**The volume per atom of crystals with the rock-salt structure and the choice of a crystal**

Calculations with PBE+TS in VASP 6.6.1 are used to find which of 10 crystals with the rock-salt structure has a volume per atom of 31.8 Å³, within 0.8 Å³. They are made for one candidate at a time. Before any calculation, we have the mean atomic mass of each candidate, as listed below.

\begin{tabular}{lr}
\hline
candidate & mean atomic mass (u) \\
\hline
AlCl & 31.22 \\
ZrN & 52.62 \\
FeO & 35.92 \\
CdO & 64.20 \\
SnTe & 123.16 \\
HfC & 95.25 \\
InTe & 121.21 \\
YSb & 105.33 \\
BaS & 84.70 \\
PbSe & 143.09 \\
\hline
\end{tabular}

The choice is guided by what earlier results show for crystals with the rock-salt structure: a higher mean atomic mass usually comes with a larger volume per atom. Starting with FeO, we find a volume per atom of 9.7 Å³. Since the value is too low, the next candidate is SnTe, with a higher mean atomic mass of 123.16 u. Its result is 31.8 Å³. The result meets the target of 31.8 Å³ within the tolerance, and this crystal is the one sought.